# Selection of crystals that contain niobium by degree of spin polarisation near the Fermi level

The search seeks, among 13 crystals that contain niobium, one with a degree of spin polarisation near the Fermi level of 73 % to within 2 %, calculating each candidate in turn with PBEsol in GPAW 26.7.0. Before these calculations, the structures were relaxed with PBE. For each candidate the mean atomic mass is known beforehand:

| candidate | structure | mean atomic mass (u) |
|---|---|---|
| NaNb2FeO6 | P4/mmm | 36 |
| NbMn2AlS6 | R3 | 42 |
| ZrNbFe4 | F-43m | 68 |
| NbRuPb2O6 | P4/mmm | 70 |
| NbCrW3N5 | P3m1 | 77 |
| Nb3Mn3Al2 | R3m | 62 |
| NbCrN2 | P-6m2 | 43 |
| Sr2NbRuO6 | I4/m | 47 |
| TiNb3Co4 | P4/mmm | 70 |
| NbMnSb2 | P-3m1 | 98 |
| NbFePb2O6 | Amm2 | 66 |
| HfNbFe4 | F-43m | 82 |
| Ti2Nb2Co5Ni | P4/mmm | 63 |

Earlier results for crystals that contain niobium show that those with a higher mean atomic mass mostly have a lower degree of spin polarisation near the Fermi level, which guides the choice of candidates. The first calculation, of Nb3Mn3Al2, yields 14 %. To raise the result, NaNb2FeO6, with a lower mean atomic mass of 36 u, is calculated next: 73 %. This crystal meets the criterion, and the search concludes after two runs.